### Solution: choosing the biaxial strain in the (010) plane that gives ZrTiO4 (P2/c) its wanted density

Using SevenNet-l3i5 in SevenNet, runs at several settings of biaxial strain in the (010) plane are made until the density of ZrTiO4 (P2/c) lies within 0.005 g/cm³ of 5.174 g/cm³. Runs can be done only at -3, -2, -1 and 0 %.

The first run, at 0 %, gives 5.104 g/cm³. Here the value is too low. It is known that stretching a crystal usually lowers its density, so -1 % is chosen next. The run gives 5.135 g/cm³. From the last two runs, a linear estimate gives about -2.3 %. Of the settings available, -2 % is nearest: 5.174 g/cm³. Here the result meets the target of 5.174 g/cm³ within the tolerance, and the search is finished.